### Screening crystals that contain sulfur by band gap

Among 14 crystals that contain sulfur, which one reaches a band gap of 3.148 eV within 0.050 eV? The band gap is calculated for a single candidate at a time, using HSE06@PBE in GPAW 26.7.0. We took the crystal structures as relaxed beforehand with r2SCAN+D3(BJ).

For every candidate we already know the mean atomic mass, given in the following table.

```
candidate            mean atomic mass (u)
Sn4Se5S3 (Cm)                       80.49
HfS3 (P2_1/m)                       68.67
ZnGa2S4 (I-42m)                     47.58
ZrSnSe3S (P3m1)                     79.82
Ga2In2Te2SeS (Cm)                   91.91
Ga4Tl4Se7S (P3m1)                  105.08
CdSe4S (Pmn2_1)                     76.73
Mo2SeS3 (P3m1)                      61.18
Zr3Se2S4 (P-1)                      62.21
PtSn3Se2S6 (Cm)                     75.13
Al5Ga3Te3Se3S2 (Pm)                 64.24
MoS3 (P4/ncc)                       48.03
WMoSe2S2 (P-3m1)                    83.64
WSeS (P-3m1)                        98.29
```

Earlier results for crystals that contain sulfur show that those with a higher mean atomic mass mostly have a smaller band gap, and we use this to guide the choice.

1. For the first candidate, Ga2In2Te2SeS, the calculation gives 0.835 eV.
2. That is too low, so next comes a crystal with a lower mean atomic mass: ZnGa2S4, whose mean atomic mass is 47.58 u. It gives 3.136 eV.

This is the crystal we were looking for, and the search ends here.